Using MACE with MACE-MPA-0, change in volume per atom is calculated candidate by candidate to find which of 10 bismuth-doped crystals reaches 2.01 % within 0.20 %.

Earlier calculations give the distance to the site's neighbours of each candidate, as listed below.

| candidate | crystal structure | defect | mean distance to neighbours (Å) |
|---|---|---|---|
| Mg2SnSe3 | Immm | Bi-doped, cell of 30 atoms | 2.946 |
| Zr2HfTiO8 | I-4 | Bi-doped, cell of 48 atoms | 2.263 |
| Cu2HgSnTe4 | I-42m | Bi-doped, cell of 32 atoms | 3.016 |
| Hf3Sb | P6_3/mmc | Bi-doped, cell of 24 atoms | 3.152 |
| Ir3RuO8 | Cmmm | Bi-doped, cell of 24 atoms | 2.199 |
| SiB3 | Imma | Bi-doped, cell of 64 atoms | 2.180 |
| MgSiO3 | R-3 | Bi-doped, cell of 40 atoms | 2.320 |
| AlAs | zinc blende | Bi-doped, cell of 54 atoms | 2.705 |
| Ti3WO8 | Cmmm | Bi-doped, cell of 24 atoms | 2.306 |
| SnSiO4 | Cmmm | Bi-doped, +1% biaxial strain in the (001) plane, cell of 24 atoms | 2.165 |

Guided by earlier results for bismuth-doped crystals, in which a larger distance to the site's neighbours mostly accompanies a smaller change in volume per atom, the search picks candidates accordingly.

We begin with Bi-doped SiB3, obtaining 1.64 %.

Next is Bi-doped SnSiO4, whose distance to the site's neighbours of 2.165 Å is smaller. Its result is 2.08 %.

With this, the crystal sought is found after two runs.